# Searching among crystals that contain selenium for a chosen formation energy

This study searches among 13 crystals that contain selenium for one with a formation energy of -0.85 eV/atom, to within 0.03 eV/atom, calculating candidates one by one with rev-vdW-DF2 in Quantum ESPRESSO.

The table below gives the mean nearest-neighbour distance of each candidate, taken from earlier calculations.

```
candidate    structure  mean nearest-neighbour distance (Å)
MoSe2        CdI2 type                                 2.56
TiWSe4           P-6m2                                 2.55
GePbSeS             Pm                                 2.72
Al2TeSe          P-3m1                                 2.57
Hf3NbTe6Se2       P3m1                                 2.81
Sb4Te5Se            Cm                                 2.86
W2SeS3           P-3m1                                 2.44
ZnSnSe2            R3m                                 2.56
GeSe          wurtzite                                 2.61
Sn2Te3Se         P-6m2                                 3.01
AlGe2SbSe5        P3m1                                 2.70
PdPtSe2            R3m                                 2.46
GaSe              R-3m                                 2.46
```

Previous work on crystals that contain selenium indicates that a larger mean nearest-neighbour distance usually accompanies a higher formation energy. This relation helps decide which candidate to try next.

The first calculation, for PdPtSe2, yields a formation energy of -0.22 eV/atom.

As the result exceeds the target, we turn to a crystal with a smaller mean nearest-neighbour distance, namely W2SeS3 (2.44 Å), which yields -0.87 eV/atom.

After two runs, the target is reached: W2SeS3 gives -0.87 eV/atom, close enough to -0.85 eV/atom.